### Selecting from crystals of space group Cmmm by shear modulus

Here the search runs over 8 crystals of space group Cmmm, seeking a shear modulus of 28.1 GPa within 3.0 GPa. We compute one candidate at a time, with SevenNet-0 in SevenNet 0.13.0. The following table collects the formation energy of the candidates, as found in earlier calculations.

| candidate | formation energy (eV/atom) |
|---|---|
| Sr2Ca4GeSnO2 | -1.5774 |
| Co3PdSi8 | -0.4249 |
| Fe2Ni9Pt | -0.0230 |
| ScNbO4 | -3.0020 |
| NbSb2O7F | -1.7405 |
| Fe2Ni2Pt3Rh | -0.1410 |
| LaCdNiSi | -0.5141 |
| Ba3Zr2HfO9 | -3.3204 |

The choice is guided by what earlier results show for crystals of space group Cmmm, namely that a higher formation energy mostly comes with a lower shear modulus.

The search begins with Co3PdSi8, which gives 10.9 GPa. To bring the value up, we pick Sr2Ca4GeSnO2, whose formation energy of -1.5774 eV/atom is lower. This yields 28.3 GPa. This is the crystal we were looking for, and the search ends here.